Using MEAM in LAMMPS 22 Jul 2025, we searched for the pressure at which the lattice parameter a of Ir (fcc) equalled 3.808 Å within 0.002 Å. The available settings were 0, 2.5, 5 and 10 GPa, and no calculations were made between or beyond them.

The first run, at 0 GPa, gave 3.840 Å. At this stage the value was too high. It is known that pressure usually shortens the lattice parameters. The search therefore continued with 5 GPa, and the result was 3.823 Å. Drawing a straight line through the last two results, we estimated the target at about 9.4 GPa. We ran at 10 GPa, the nearest available setting, and obtained 3.808 Å. With 3.808 Å at 10 GPa, the target of 3.808 Å was met after three runs.